**Which of the films that contain sulfur has the band gap I was after**

I wanted to find, among 15 films that contain sulfur, one with a band gap of 1.7 eV give or take 0.1 eV. Each candidate was calculated in turn with PBE in GPAW 26.7.0. For each candidate, the mean nearest-neighbour distance is known from earlier calculations and is shown below.

```
candidate        crystal structure    film  mean nearest-neighbour distance (Å)
Na2SO4(001)                   Fddd   6.2 Å                                1.742
CdS(10-10)                  P6_3mc   7.3 Å                                2.465
CaMgS2(10-10)                 R-3m   5.6 Å                                2.552
SiS2(110)                    I-42d   9.5 Å                                2.099
HfTiS4(010)                     Pc  17.9 Å                                2.417
ZrS(11-20)                 WC type   5.2 Å                                2.588
Zn4SeS3(010)                    Cm   3.9 Å                                2.286
Li2ScBiS4(010)                C2/m   9.5 Å                                2.485
NaBiS2(11-20)                 R-3m   6.1 Å                                2.788
Zn2CdSe2S(010)                  Cm   4.1 Å                                2.360
BaS(110)                 rock salt   6.8 Å                                3.145
BaZrS3(001)                   Pnma   7.0 Å                                2.572
Ge5Te4S(010)                    Cm   4.2 Å                                2.691
Al2CS(11-20)                  P3m1   6.9 Å                                2.001
Hf3As2S3(10-10)              P-62m  12.4 Å                                2.493
```

For films that contain sulfur, earlier results show that those with a larger mean nearest-neighbour distance mostly have a smaller band gap, so I used that to guide the choice. The first candidate is Zn4SeS3(010), and its band gap comes out as 2.7 eV. With the value too high, the next candidate is BaZrS3(001), with a larger mean nearest-neighbour distance (2.572 Å). It yields 1.7 eV. So this crystal is the answer, after two runs.